Here the task is to pick, out of 11 crystals of four elements, one whose bulk modulus is 59.8 GPa, within 9.0 GPa. Each candidate is run separately with PET-OMat-S in UPET 0.3.1.

From earlier calculations, the volume per atom of each candidate is already known:

| candidate | volume per atom (Å³) |
|---|---|
| MgAu2SiS4 (Pmn2_1) | 23.443 |
| RhIrWMo (Pmmm) | 14.951 |
| La2Al3Ga3Pd4 (P6/mmm) | 18.792 |
| AlIn3BiAs3 (Amm2) | 30.403 |
| NiPdRu2Si8 (P2/m) | 15.006 |
| MnFeCo2Ni4 (C2/m) | 11.112 |
| HfVSi8C10 (Cm) | 11.124 |
| Al4CoNi2Cu (Pmmm) | 12.209 |
| ZrHfNbN3 (I4mm) | 11.656 |
| LiY2MgNi (Cmmm) | 23.109 |
| Al2Ni3Cu2Rh (Fmm2) | 12.178 |

Among crystals of four elements, a larger volume per atom mostly goes with a lower bulk modulus, at least in earlier results. That is a useful guide here.

I began with Al4CoNi2Cu and got a bulk modulus of 149.5 GPa. To bring the value down, La2Al3Ga3Pd4 is next, as its volume per atom is larger (18.792 Å³). The result is 101.1 GPa. Drawing a straight line through the last two points, the target sits near a volume per atom of 24.409 Å³. The closest remaining candidate is MgAu2SiS4 at 23.443 Å³, which gives 12.2 GPa. Based on a straight line through the previous two results, a volume per atom of about 20.953 Å³ should do it. That makes LiY2MgNi (23.109 Å³) the best choice left, and it gives 37.5 GPa. Unfortunately the search came up empty. What I have so far, combined with the rule used to pick candidates, says the wanted volume per atom lies between 18.792 Å³ and 23.109 Å³. None of the untried candidates falls in that range. Closest was LiY2MgNi, at 37.5 GPa.